At which biaxial strain in its plane does the mean nearest-neighbour distance of NbSeS (single layer) reach 2.510 Å, within 0.001 Å? Calculations with PBEsol in GPAW answer this. We are restricted to the settings 0, +0.5, +1 and +1.5 %, since these are the only ones for which calculations can be run.

A first calculation at 0 % yields 2.498 Å. It helps here to recall that stretching a crystal usually moves its atoms apart. The value obtained so far is too low, so the next run uses +1 %, on the side this indicates, and yields 2.506 Å.

A straight line through the last two points meets the target at about +1.50 %. The nearest available setting, +1.5 %, yields 2.510 Å. The target of 2.510 Å is thus met within the tolerance, and the search ends.